The density of Ba3In2O6 (I4/mmm) depends on the biaxial strain in the (001) plane. Using SCAN in VASP, we search for the setting that brings it to 6.55 g/cm³, within 0.01 g/cm³. Only the settings -2.4, -1.6, -0.8 and 0 % can be used in the calculations.

A first calculation is made at 0 %. The result is 6.43 g/cm³. The value obtained so far is too low. Since stretching a crystal usually lowers its density, the next run uses -0.8 %, which gives 6.49 g/cm³. The last two runs suggest, by a linear estimate, a setting of about -1.60 %. The closest one available is -1.6 %, and it yields 6.55 g/cm³. This agrees with the target of 6.55 g/cm³ within the tolerance, which concludes the search after three runs.